### Memo: strain along [1-100] under uniaxial stress needed to reach a target density for ZrHfS4 (P-3m1)

The task is to locate the strain along [1-100] under uniaxial stress at which ZrHfS4 (P-3m1) reaches a density of 5.19 g/cm³, with a tolerance of 0.01 g/cm³. Calculations were done with PBE+D3(BJ) in VASP. Runs are available only at -4.5, -3, -1.5 and 0 %.

At 0 %, the starting point, the result is 5.09 g/cm³.

So far the value is too low, and stretching a crystal usually lowers its density. On that basis -1.5 % is next. Outcome: 5.14 g/cm³.

The next setting comes from a straight line through the last two runs, which hits the target at roughly -3.0 %. Nearest available is -3 %, with 5.19 g/cm³.

Result within tolerance: -3 %, giving 5.19 g/cm³. Runs made: three runs.